## Locating the target effective electron mass in a screen of crystals that contain aluminium

Which of 14 crystals that contain aluminium has an effective electron mass of 0.609 mₑ, within 0.020 mₑ? We calculate the effective electron mass for one candidate at a time, with WC in SIESTA 5.4.2.

The minimum direct gap of each candidate is known from earlier calculations:

| candidate | structure | minimum direct gap (eV) |
|---|---|---|
| Al2SbAs | R3m | 0.50 |
| AlCdS2Cl | P2/m | 1.60 |
| ScAlGaInO6 | R3 | 2.89 |
| AlInAs2 | I-42d | 0.81 |
| Lu2ScAlO6 | R3 | 4.50 |
| LaAlO3 | cubic perovskite | 3.55 |
| Al5Sb2P3 | R3m | 0.59 |
| AlGaIn2O6 | P-6m2 | 1.95 |
| Zn2Al3InO8 | R-3m | 2.92 |
| YAl3N4 | Pm-3m | 1.39 |
| AlGaAu2S4 | I-4 | 0.49 |
| ScAl3N4 | Pm-3m | 1.96 |
| AlF3 | ReO3 type | 8.29 |
| ScAlO3 | I4/mcm | 2.70 |

Earlier results for crystals that contain aluminium show that those with a larger minimum direct gap mostly have a larger effective electron mass. This guides the choice.

1. AlInAs2 comes first and gives 0.055 mₑ.
2. Below target. The next candidate, Lu2ScAlO6, has a larger minimum direct gap of 4.50 eV and gives 0.603 mₑ.

This crystal fits the target within tolerance, so the search stops here.